## Screening crystals of space group R-3m for one particular volume per atom

Among 12 crystals of space group R-3m, we look for a volume per atom of 26.4 Å³, within 0.4 Å³. Calculations with PBE+U in VASP handle one candidate at a time. The mean atomic mass of each candidate is known in advance, as the table shows:

```json
[
  {"candidate": "Cs4BaFe3F12", "mean atomic mass (u)": 53.22},
  {"candidate": "MgZn3Ni3O8", "mean atomic mass (u)": 34.97},
  {"candidate": "Mn3Co2SbO8", "mean atomic mass (u)": 38.03},
  {"candidate": "Sr6Gd2W3O18", "mean atomic mass (u)": 57.92},
  {"candidate": "Rb2MgNiF6", "mean atomic mass (u)": 36.79},
  {"candidate": "VAl2Co3O8", "mean atomic mass (u)": 29.26},
  {"candidate": "Rb2NaV3F12", "mean atomic mass (u)": 31.93},
  {"candidate": "Mn5SbO8", "mean atomic mass (u)": 37.46},
  {"candidate": "Na5VF8", "mean atomic mass (u)": 22.71},
  {"candidate": "Li4NbNi3O8", "mean atomic mass (u)": 26.55},
  {"candidate": "SmGd2Rh9", "mean atomic mass (u)": 115.92},
  {"candidate": "LiGd4Sn15", "mean atomic mass (u)": 120.83}
]
```

Earlier results for crystals of space group R-3m show a pattern. Those with a higher mean atomic mass mostly have a larger volume per atom. That helps steer the search.

The first calculation is for SmGd2Rh9. It yields 17.8 Å³.

The result is too low. The next pick is LiGd4Sn15, with a higher mean atomic mass of 120.83 u. It returns 26.5 Å³.

The result falls within the tolerance. This is the crystal the search set out to find.